We want to find the biaxial strain in the plane normal to [111] at which Mo (bcc) has a shortest interatomic distance of 2.711 Å, give or take 0.003 Å. To find it, we run r2SCAN in the unnamed plane-wave code. The set of possible runs is limited to -2.5, -2.08, -1.67, -1.25, -0.83, -0.42 and 0 %.

So first we try 0 %. That gives 2.729 Å. The current value is too high. It is known that stretching a crystal usually moves its atoms apart. Following that, the next setting is −1.25 %, with a result of 2.702 Å. A straight line through the last two results hits the target at roughly −0.83 %. The nearest setting to that is −0.83 %, which gives 2.711 Å. This is close enough to the target of 2.711 Å, and we can stop.